At what biaxial strain in the (001) plane does the volume per atom of WSiGe (I4mm) equal 14.32 Å³ to within 0.05 Å³? This is determined by PET-OMat-S calculations in UPET. The set of permitted settings is restricted to -2, -1, 0, +1 and +2 %.

A first calculation at 0 % returns 14.52 Å³.

Present result: too high. Relevant relation: stretching a crystal usually gives it more volume. Next setting: -1 %. Result at -1 %: 14.30 Å³.

With this result the target of 14.32 Å³ is reached within the tolerance, and the search stops.